Which of 10 crystals of space group I-42m has an effective hole mass of 0.415 mₑ, within 0.050 mₑ? The effective hole mass is computed one candidate at a time with PBEsol in GPAW. Previous calculations provide the minimum direct gap for each candidate, listed below.

<table>
<tr><th>candidate</th><th>minimum direct gap (eV)</th></tr>
<tr><td>GaCd2CuS4</td><td>0.585</td></tr>
<tr><td>Rb2GaInSe4</td><td>1.925</td></tr>
<tr><td>Zr3GeO8</td><td>4.186</td></tr>
<tr><td>ZrHf3S8</td><td>1.086</td></tr>
<tr><td>K2GaInSe4</td><td>1.982</td></tr>
<tr><td>Cs2GaInSe4</td><td>1.879</td></tr>
<tr><td>Na2CdSnS4</td><td>2.035</td></tr>
<tr><td>Mg2AlCuSe4</td><td>1.370</td></tr>
<tr><td>NaAlCd2Te4</td><td>1.171</td></tr>
<tr><td>Zr3TiO8</td><td>3.504</td></tr>
</table>

The choice uses a trend from earlier results for crystals of space group I-42m: where the minimum direct gap is larger, the effective hole mass is mostly larger too.

I started with Mg2AlCuSe4. Its effective hole mass comes out as 0.601 mₑ. Above the target. A smaller minimum direct gap is tried with ZrHf3S8 (1.086 eV), which gives 0.389 mₑ. So this one matches 0.415 mₑ, and the search ends here.